**A target maximum zone-centre phonon frequency without LO shift among crystals that contain tellurium**

Which of 11 crystals that contain tellurium has a maximum zone-centre phonon frequency without LO shift of 119 cm⁻¹, within 10 cm⁻¹? The maximum zone-centre phonon frequency without LO shift is calculated with PET-MAD-S 1.6 in UPET for one candidate at a time.

Each candidate's mean atomic mass is known in advance and appears in the following table.

| candidate | mean atomic mass (u) |
|---|---|
| Cs2TiAg2Te4 (P4_2/mcm) | 115.5 |
| Pd2Te2SeS (Pm) | 96.5 |
| KTlTe (Pnma) | 123.7 |
| HfTeF2 (P4/mmm) | 86.0 |
| AlInTeC (R3m) | 70.4 |
| InTe (rock salt) | 121.2 |
| Cd5Hg3Te8 (Cm) | 136.5 |
| Cd3TeSeS (P3m1) | 96.0 |
| CdPbTe2 (Pmn2_1) | 143.7 |
| MgZn4Te5 (I-4m2) | 92.4 |
| AlInAg2Te4 (I-4) | 108.5 |

Within crystals that contain tellurium, earlier results link a higher mean atomic mass to a smaller value of maximum zone-centre phonon frequency without LO shift in most cases. The candidates are chosen accordingly.

1. The first candidate is Cd5Hg3Te8, with a maximum zone-centre phonon frequency without LO shift of 151 cm⁻¹.
2. To bring the value down, the next candidate is CdPbTe2, with a higher mean atomic mass of 143.7 u. Its result is 125 cm⁻¹.

This crystal matches the target 119 cm⁻¹, so the search stops here after two runs.